Reaching a set lattice parameter a in InAs (zinc blende) by adjusting the share of As replaced by Sb

Which share of As replaced by Sb brings the lattice parameter a of InAs (zinc blende) to 6.409 Å, give or take 0.020 Å? The answer comes from PBEsol calculations in VASP 6.6.1. No values are stored for settings other than 0, 25, 50, 75 and 100 %.

Starting at 0 % gives a value of 6.093 Å. Starting from an end of the range produced a value that was too low, so all remaining candidates lie on one side. Next in line is 25 %, with a result of 6.202 Å.

The last two runs, joined by a straight line, point to about 72 %. The nearest setting available is 75 %, and it gives 6.417 Å. With the target of 6.409 Å met within the tolerance, the search ends.

All runs from the description above are collected here in the order of execution.

```
share replaced (%)  a (Å)
0                   6.093
25                  6.202
75                  6.417
```